PBE calculations in VASP 6.6.1 are used to find the strain along [0001] under uniaxial stress at which Li8HfO6 (R-3) has a volume per atom of 9.13 Å³, to within 0.01 Å³. Calculations can be done at 0, +1, +2 and +3 % only.

Initial setting 0 % gives 8.99 Å³. Current value: too low. It is known that stretching a crystal usually gives it more volume. This points to +1 % as the next setting, and it gives 9.04 Å³.

Drawing a straight line through the last two results gives about +2.8 %. +3 % is the nearest setting and yields 9.14 Å³. That is near enough to 9.13 Å³, so the search ends after three runs.

Each run from the text above is listed below in the sequence in which it was done.

```
strain (%)  volume per atom (Å³)
0                           8.99
1                           9.04
3                           9.14
```